This section looks for the pressure at which the band gap of ScN (rock salt) comes to 0.288 eV (to within 0.008 eV). The calculations use r2SCAN in VASP. Runs are possible at 0, 5, 10, 15 and 20 GPa and at no other settings.

The search starts at 10 GPa. The result there is 0.252 eV. This is below the target. With only one result, the direction is not yet known, so a second run at 15 GPa is needed. It yields 0.210 eV. From the last two runs, a linear estimate places the target near 5.7 GPa. The run at 5 GPa, the nearest available, yields 0.294 eV. This is within the tolerance of the target, and the search is complete.